# Which of the crystals of space group P-31m meets the effective hole mass requirement

We search 8 crystals of space group P-31m for an effective hole mass of 0.875 mₑ within 0.020 mₑ, running rev-vdW-DF2 in VASP on one candidate after another.

The following table gives the band gap of the candidates, taken from earlier calculations.

| candidate | band gap (eV) |
|---|---|
| ZrPt2S6 | 0.9 |
| TiPt2S6 | 0.6 |
| ZrGeCl6 | 2.4 |
| ScSiTe3 | 0.5 |
| ZrSnCl6 | 2.4 |
| AlGeTe3 | 0.9 |
| AlSnTe3 | 0.3 |
| Zr2HfS6 | 0.8 |

The choice draws on earlier results for crystals of space group P-31m: where the band gap is larger, the effective hole mass is mostly larger as well.

The first calculation, for AlGeTe3, returns an effective hole mass of 0.309 mₑ.

The result falls short of the target. We move to a larger band gap and take ZrGeCl6 (2.4 eV), which yields 0.887 mₑ.

That value meets the target, which identifies this crystal and ends the search.